Finding the share of Li replaced by K at which Li2O (antifluorite) reaches a target density

For Li2O (antifluorite), the aim is to find the share of Li replaced by K at which the density comes to 2.42 g/cm³, within 0.02 g/cm³, using PBEsol calculations in the unnamed plane-wave code. Only the settings 0, 12.5, 62.5, 87.5 and 100 % were available for the runs.

The first run, at 0 %, gives 2.07 g/cm³.

Because the opening run already used the outermost setting and came out too low, the search could move in one direction only. The next run used 62.5 %, with the result 2.25 g/cm³.

Moving on in the same direction, the next run is at 100 % and gives 2.46 g/cm³.

From a straight line through the last two points, about 93 % should reach the target. Running at the nearest setting, 87.5 %, gives 2.41 g/cm³.

The tolerance is satisfied at this point, which concludes the search.